Locating the share of I replaced by Cl at which PbI2 (single layer) attains a prescribed mean nearest-neighbour distance

We ask what share of I replaced by Cl brings the mean nearest-neighbour distance of PbI2 (single layer) to 2.8973 Å, allowing a deviation of 0.0100 Å. The answer is sought through calculations with PBEsol in the unnamed code. The calculations, however, can be carried out only at the settings 0, 16.7, 50, 83.3 and 100 %, and the answer must therefore be sought among these values.

A first calculation at 16.7 % yields 3.0699 Å.

The value so far lies above the target, but one run alone does not reveal the direction in which to move, so a second is made at 0 %, giving 3.2143 Å.

Drawing a straight line through the last two points, one expects the target near 37 %. The run at 50 %, the nearest setting to this, yields 2.9901 Å.

On a linear estimate based on the last two runs the target lies at roughly 71 %. Of the settings available, 83.3 % comes closest, and there the result is 2.9233 Å.

A straight line through the last two runs reaches the target at about 96 %. The nearest available setting is 100 %, which gives 2.8936 Å.

This lies within the tolerance, and the search ends here.

The table below summarises the full sequence of runs just described, from the first to the last.

```
share replaced (%)	mean nearest-neighbour distance (Å)
16.7	3.0699
0	3.2143
50	2.9901
83.3	2.9233
100	2.8936
```